Among 12 crystals that contain tungsten, I searched for one whose formation energy equals -0.8406 eV/atom to within 0.0300 eV/atom, using rev-vdW-DF2 calculations in VASP, one candidate at a time. Each candidate's mean atomic mass is known in advance, as shown in the table below.

```
candidate,structure,mean atomic mass (u)
CrWSe4,P-6m2,92
TaWSi4,P4/mmm,80
WB,I4_1/amd,97
WAsBr,P6_3mc,113
ReWTe4,P-3m1,147
WMoTeSeS2,P3m1,92
ReW2MoS8,P-6m2,76
W4TeSe5S2,P3m1,110
Zr3WTe8,Imm2,123
ZrW3Si5,Cm,87
WPI,P-6m2,114
WMo3Te8,P-6m2,124
```

I picked the next candidate using a trend seen in earlier results for crystals that contain tungsten, where those with a higher mean atomic mass mostly also have a higher formation energy.

1. Starting with ReWTe4, I obtain 0.0890 eV/atom.
2. Since the result exceeds the target, the next candidate has a lower mean atomic mass. I took ZrW3Si5 (87 u) and obtained -0.2120 eV/atom.
3. Because this is too high, I picked ReW2MoS8 next, with a lower mean atomic mass (76 u). The calculation yields -0.8369 eV/atom.

That is within the tolerance of the target, and I stopped the search at this crystal.